**Selecting from crystals of space group C222_1 by band gap**

Among 10 crystals of space group C222_1, the search is for one with a band gap of 7.4 eV within 0.2 eV, using HSE06 calculations in VASP 6.6.1, one candidate at a time. Relaxation of the crystal structures had been done beforehand with r2SCAN. Already known for all candidates, the mean atomic mass is listed below.

```json
[
  {"candidate": "SiS2", "mean atomic mass (u)": 31},
  {"candidate": "AlGa2In2Sb5", "mean atomic mass (u)": 100},
  {"candidate": "SiO2", "mean atomic mass (u)": 20},
  {"candidate": "SiSe2", "mean atomic mass (u)": 62},
  {"candidate": "GeSe2", "mean atomic mass (u)": 77},
  {"candidate": "Se2C", "mean atomic mass (u)": 57},
  {"candidate": "SnSiO4", "mean atomic mass (u)": 35},
  {"candidate": "In3As2P", "mean atomic mass (u)": 88},
  {"candidate": "AlIn2B2Sb5", "mean atomic mass (u)": 89},
  {"candidate": "SnSe2", "mean atomic mass (u)": 92}
]
```

The choice draws on earlier results for crystals of space group C222_1: those with a higher mean atomic mass mostly show a smaller band gap. The search opens with SiS2, which gives 3.8 eV. Too low. Next comes SiO2, whose mean atomic mass is lower, at 20 u, and its result is 7.5 eV. With this result, the crystal sought has been found.